The aim is the share of Ga replaced by B at which GaP (zinc blende) has a mean nearest-neighbour distance of 2.383 Å, to within 0.020 Å. Calculations use PBE in Quantum ESPRESSO. The choice is limited to 0, 25, 50, 75 and 100 %, since calculations are possible at these settings and at no others.

The first run, at 100 %, gives 1.969 Å. The opening run, at the extreme setting, gave a value below the target. That leaves settings on a single side, and 75 % came next, with a result of 2.058 Å.

That moved toward the target without reaching it, so the search goes on to 25 %, which gives 2.176 Å. The step helped but fell short. Further on, at 0 %, the result is 2.386 Å. That result is within the tolerance, and the search stops after four runs.